# Step by step: matching a target maximum atomic spin moment among crystals of the Cu3Au type

Which of these 8 crystals of the Cu3Au type has a maximum atomic spin moment of 3.69 μB, to within 0.10 μB? To find out, we calculate the maximum atomic spin moment for one candidate at a time, using WC in FLEUR MaX-R8.1. The atomic positions and cell shapes come from an earlier relaxation with r2SCAN.

For each candidate, the density of states near the Fermi level is already known from earlier calculations. The table that follows lists them.

```
candidate  DOS within 0.2 eV of the Fermi level (states/eV per atom)
MnAg3                                                            0.6
V3Zn                                                             1.5
MnPt3                                                            0.8
MnAu3                                                            0.6
Co3Pt                                                            1.2
MnCu3                                                            0.7
Mn3Ge                                                            1.2
Ni3Pt                                                            1.6
```

Earlier results for crystals of the Cu3Au type show that those with a higher density of states near the Fermi level mostly have a smaller maximum atomic spin moment. We can use this to guide our choice among the candidates.

First we take Co3Pt, for which the maximum atomic spin moment is 1.81 μB. Too low, so next comes MnCu3 with a lower density of states near the Fermi level of 0.7 states/eV per atom, giving 3.63 μB. This lies close enough to 3.69 μB, so the search ends with this crystal after two runs.